NaBiO2 (P4mm): finding the pressure that gives the wanted band gap

Aim: find the pressure at which NaBiO2 (P4mm) has a band gap of 0.80 eV, within 0.01 eV. The runs use PW91 in SIESTA. The crystal structures had been relaxed beforehand with PBE. We can run at 0, 2.5, 5 and 7.5 GPa and at no other settings.

Starting at 2.5 GPa, the result is 0.92 eV. That is too high, and one run does not show which way to go, so a second run is made at 7.5 GPa. It gives 0.76 eV. Since the results at 2.5 GPa and 7.5 GPa bracket the target, we try 5 GPa, which lies between them, and get 0.83 eV. Neither 5 GPa nor 7.5 GPa is close enough, although 0.80 eV lies between their results and no setting exists in between. The nearer of the two is 5 GPa, at 0.83 eV. A linear estimate gives roughly 6.1 GPa for the target.